A target effective hole mass among crystals that contain calcium

Target: an effective hole mass of 0.8 mₑ, within 0.1 mₑ, among 11 crystals that contain calcium. Each candidate is calculated with PBEsol in Quantum ESPRESSO 7.5, one after the other. The table below collects the band gap of all candidates, as obtained in earlier calculations.

```
candidate,structure,band gap (eV)
Ca3HfTiO7,I4mm,1.69
CaY2Te3Se,Pm,0.30
CaHF,half-Heusler,4.54
CaTi2PbO6,Cmcm,1.18
Ca3NF3,Pm-3m,2.17
Ca2Zn2S3O,Pmm2,1.59
Ca2Pb2BiSbS,I4mm,0.62
CaSiO3,cubic perovskite,3.94
CaO,rock salt,3.55
BaCaMg4As4,P2/m,1.03
SrCa2Te3,P-3m1,1.36
```

In crystals that contain calcium, the effective hole mass is mostly larger when the band gap is larger, as earlier results show. The search uses this trend to pick candidates.

Calculation of Ca3NF3 comes first and gives 0.6 mₑ.

Since the value is below the target, a crystal with a larger band gap is chosen next. This is CaO, at 3.55 eV, and it gives 0.8 mₑ.

That is within the tolerance, which ends the search with this crystal.